Biaxial strain in the (11-20) plane needed for a chosen density in Al2Ga2SbAs3 (R3m)

At which biaxial strain in the (11-20) plane does the density of Al2Ga2SbAs3 (R3m) reach 4.603 g/cm³, within 0.010 g/cm³? We answer this with GFN1-xTB calculations in tblite. We can only run the calculations at 0, +1.5, +3 and +4.5 %.

We start at 0 %. The result is 4.686 g/cm³. So far the result is too high. We know that stretching a crystal usually lowers its density. This points to +1.5 %, which gives 4.601 g/cm³. The result meets the tolerance. We stop here. An interpolation between runs puts exactly 4.603 g/cm³ at about +1.46 %.